We search 10 crystals of space group Pm for an effective electron mass of 0.294 mₑ, with a tolerance of 0.040 mₑ. Candidates are calculated one by one using mBJ in VASP. The geometries used here come from earlier relaxations with r2SCAN.

The table below lists the band gap of each candidate from earlier calculations.

| candidate | band gap (eV) |
|---|---|
| Zn3CdTe2Se2 | 1.8 |
| Sc2Al3B3N8 | 3.1 |
| Cd4TeSeS2 | 1.5 |
| LaLuAl2O6 | 3.8 |
| AlIn3N4 | 1.4 |
| Sc3Al3Ga2N8 | 4.0 |
| SiGe4SnN8 | 3.2 |
| ZrSnPb2O6 | 3.4 |
| Si10GeSn | 0.8 |
| KNaH4N2 | 4.8 |

Earlier results for crystals of space group Pm show that those with a larger band gap mostly have a larger effective electron mass. This guides the choice of the next candidate.

The search begins with Sc2Al3B3N8, which gives 1.716 mₑ. This is too high, so the next candidate has a smaller band gap: Si10GeSn, with 0.8 eV. It gives 0.294 mₑ. This is the crystal the search was looking for.